### Which crystal to pick among crystals that contain niobium for a target density of states near the Fermi level

This entry follows a search among 12 crystals that contain niobium for a density of states near the Fermi level of 0.60 states/eV per atom, to within 0.04 states/eV per atom. Each candidate was calculated in turn with PBEsol in Quantum ESPRESSO 7.5. For reference, here is the volume per atom of every candidate, taken from previous calculations.

```json
[
  {"candidate": "HfTiNbN3 (Imm2)", "volume per atom (Å³)": 10.455},
  {"candidate": "Hf2NbCN2 (Immm)", "volume per atom (Å³)": 11.333},
  {"candidate": "NbMo3 (P2/m)", "volume per atom (Å³)": 15.815},
  {"candidate": "Nb2C (CdI2 type)", "volume per atom (Å³)": 13.791},
  {"candidate": "Zr3Nb3SnSb (R3)", "volume per atom (Å³)": 19.720},
  {"candidate": "KScNb2O6 (I-42m)", "volume per atom (Å³)": 11.952},
  {"candidate": "NbMn2Al (Heusler)", "volume per atom (Å³)": 13.008},
  {"candidate": "Nb2CN (P-6m2)", "volume per atom (Å³)": 10.958},
  {"candidate": "NbCrCN (P3m1)", "volume per atom (Å³)": 9.531},
  {"candidate": "NbCo2Ir (Heusler)", "volume per atom (Å³)": 12.919},
  {"candidate": "TiNbN2 (C2/m)", "volume per atom (Å³)": 9.908},
  {"candidate": "TaNb4P5 (C2/m)", "volume per atom (Å³)": 15.898}
]
```

Within crystals that contain niobium, the volume per atom and the density of states near the Fermi level have mostly risen together in earlier results: a larger volume per atom, a higher density of states near the Fermi level. That helps decide where to look.

The first candidate is NbMo3, whose density of states near the Fermi level comes out at 0.50 states/eV per atom. Since the value is too low, the next candidate should have a larger volume per atom. That is TaNb4P5, at 15.898 Å³, and it yields 0.60 states/eV per atom. So this is the crystal we were after, and no further candidates need checking.